### Finding the biaxial strain in the (0001) plane that gives Sc2Ga2InN5 (R-3m) the mean nearest-neighbour distance we want

We now use VASP and PBE to find out at what biaxial strain in the (0001) plane the mean nearest-neighbour distance of Sc2Ga2InN5 (R-3m) comes to 2.2401 Å, allowing a tolerance of 0.0010 Å. We are limited to a fixed set of settings here, namely 0, +0.75, +1.5 and +2.25 %, so no other values can be chosen.

Starting at +1.5 %, we obtain 2.2306 Å. At the moment the value is too low. It helps to recall that stretching a crystal usually moves its atoms apart. Following this, we choose +2.25 %, and the result is 2.2400 Å. The result is close enough to the target value of 2.2401 Å, so no further runs are needed.